The aim is to find the biaxial strain in the (0001) plane at which the basal-plane Drude plasma energy of Ru (hcp) reaches 8.986 eV, to within 0.040 eV. The basal-plane Drude plasma energy is calculated with PBEsol in the unnamed plane-wave code. Calculations are available only at the following settings: -3, -2, -1 and 0 %.

At 0 %, the first run yields 8.544 eV. With the first value too low at an end of the available range, all remaining settings lie on one side of it. Next comes -1 %, at which the result is 8.779 eV.

A linear estimate from the last two runs puts the target at about -1.9 %. The closest setting available is -2 %, and it gives 9.007 eV. This is within the tolerance, and the search ends after three runs.